**The density of TiPtSi (Pnma) versus the biaxial strain in the (001) plane, and where it meets the target**

Which biaxial strain in the (001) plane brings the density of TiPtSi (Pnma) to 10.79 g/cm³, give or take 0.04 g/cm³? The calculations below, done with PBEsol in the unnamed code, settle it. The available runs are at -4.5, -3, -1.5 and 0 %, and computing at any other setting was not possible.

At -3 %, the first calculation comes out at 10.70 g/cm³.

Here the physics helps: stretching a crystal usually lowers its density. With the current value too low, the search moves to -4.5 %, giving 10.89 g/cm³. No setting hits the target. The target of 10.79 g/cm³ lies between the results for -4.5 % and -3 %, two neighbouring settings, but neither is within tolerance. The closest is -3 % at 10.70 g/cm³, and a straight line between the two results reaches the target at about -3.7 %.